## Finding the share of P replaced by As that gives Al2GaP3 (Imm2) a chosen Young's modulus

My aim was to find the share of P replaced by As for which the Young's modulus of Al2GaP3 (Imm2) comes to 92.93 GPa with an accuracy of 0.90 GPa. I did this with GFN1-xTB in tblite. Runs were possible only at 0, 33.3, 66.7 and 100 %, so I had to choose from these values.

I began with a run at 100 %, which gave 74.61 GPa. The starting setting was already at the limit of the range, and the value was too low, so only one direction was left to search. The run with 66.7 % gave 83.69 GPa. From a linear estimate based on the last two runs, the target should be at about 33 %. I ran the closest available setting, 33.3 %, and got 90.90 GPa. I had moved in the right direction but was still short of the target, so my next run was at 0 %, further along. The result was 93.44 GPa. That is close enough to the target of 92.93 GPa, and the search ended after four runs. Between the runs, the value should pass exactly 92.93 GPa at about 6.7 %, according to an interpolation.